For NbNi3 (Pmmn), we look for the biaxial strain in the (001) plane that brings the density to 9.29 g/cm³, within 0.01 g/cm³. Each run uses PBEsol in SIESTA 5.4.2. The runs are limited to -0.75, 0, +0.75 and +1.5 %, and nothing in between.

Our first try is at +0.75 %, and it comes out at 9.36 g/cm³.

Right now we are too high. Here the physics helps: stretching a crystal usually lowers its density. That points us to +1.5 %, which gives 9.29 g/cm³. Close enough: the result sits within the tolerance, so the search ends here.